Searching crystals of two elements for a target maximum zone-centre phonon frequency without LO shift

Target: a maximum zone-centre phonon frequency without LO shift of 585.2 cm⁻¹ ± 20.0 cm⁻¹, sought among 10 crystals of two elements. Each candidate is a separate LDA calculation in CP2K 2026.2.

For each candidate, the mean nearest-neighbour distance is already known from earlier calculations and is given here.

| candidate | structure | mean nearest-neighbour distance (Å) |
|---|---|---|
| Cu2O | Pn-3m | 1.82 |
| SnSb | P6/mmm | 3.03 |
| MnO | rock salt | 2.14 |
| In2S3 | Cmc2_1 | 2.47 |
| TiSe2 | CdI2 type | 2.52 |
| CaSi2 | CdI2 type | 2.57 |
| In3Te4 | Fd-3m | 2.87 |
| In4Ag | P-6m2 | 3.06 |
| Si2Sn | Imm2 | 2.41 |
| Si5Pb3 | Amm2 | 2.46 |

For crystals of two elements, earlier results link a larger mean nearest-neighbour distance to a lower maximum zone-centre phonon frequency without LO shift in most cases, so candidates were chosen with this in mind. First candidate: SnSb, 130.9 cm⁻¹. The value is below the target, so MnO is chosen for its smaller mean nearest-neighbour distance of 2.14 Å. Its result is 393.3 cm⁻¹. To bring the value up, a candidate with a smaller mean nearest-neighbour distance is needed. Cu2O, whose mean nearest-neighbour distance is 1.82 Å, gives 680.1 cm⁻¹. The search was closed at this point. Its rule, together with the values found so far, narrows the mean nearest-neighbour distance of the crystal sought to between 1.82 Å and 2.14 Å. None of the candidates still untried lies within that range, and the closest result remains Cu2O's, at 680.1 cm⁻¹.